The task is to find, among 10 crystals that contain niobium, one whose band gap is 1.683 eV to within 0.200 eV. Each candidate is calculated separately with r2SCANh in VASP. The structures used here come from an earlier relaxation with PBE.

Below, each candidate is listed with its mean atomic mass, which is known beforehand.

```json
[
  {"candidate": "Nb2Pd3S8", "structure": "Pbam", "mean atomic mass (u)": 59},
  {"candidate": "Li2TaNbO6", "structure": "R3", "mean atomic mass (u)": 38},
  {"candidate": "Na2TaNbO6", "structure": "R3", "mean atomic mass (u)": 42},
  {"candidate": "TaNb2AsP2", "structure": "Cm", "mean atomic mass (u)": 84},
  {"candidate": "Li4NbBi2SbO12", "structure": "Imm2", "mean atomic mass (u)": 43},
  {"candidate": "NbBiO5", "structure": "Cc", "mean atomic mass (u)": 55},
  {"candidate": "NbAsO5", "structure": "Cc", "mean atomic mass (u)": 35},
  {"candidate": "NaNbO3", "structure": "R-3", "mean atomic mass (u)": 33},
  {"candidate": "Li2NbCo3O8", "structure": "R-3m", "mean atomic mass (u)": 29},
  {"candidate": "TaNbAs2O10", "structure": "P4mm", "mean atomic mass (u)": 42}
]
```

Among crystals that contain niobium, a higher mean atomic mass mostly goes with a smaller band gap, according to earlier results. We use this to choose the next candidate. Our first choice is NbAsO5, and its band gap is 3.195 eV. Too high. A higher mean atomic mass should help, so the next candidate is Li4NbBi2SbO12, with a mean atomic mass of 43 u. It gives 1.654 eV. Its value matches the target of 1.683 eV within the tolerance, and the search stops after two runs.